**ZrSi2O6 (C222): adjusting pressure to obtain a required lattice parameter a**

The aim is to find the pressure at which ZrSi2O6 (C222) attains a lattice parameter a of 5.1434 Å (tolerance 0.0040 Å). Calculations with r2SCAN in VASP 6.6.1 are used to answer this. The admissible settings are limited to 0, 1.5, 3, 4.5 and 6 GPa.

The first run, at 0 GPa, gives 5.1646 Å.

At this stage the result is too high. It is known that pressure usually shortens the lattice parameters. The search therefore moves to 3 GPa, where the value is 5.1240 Å.

From the last two runs, a linear estimate puts the target at approximately 1.6 GPa. The nearest setting that can be used is 1.5 GPa, which gives 5.1435 Å.

This meets the target within the tolerance. The search concludes after three runs.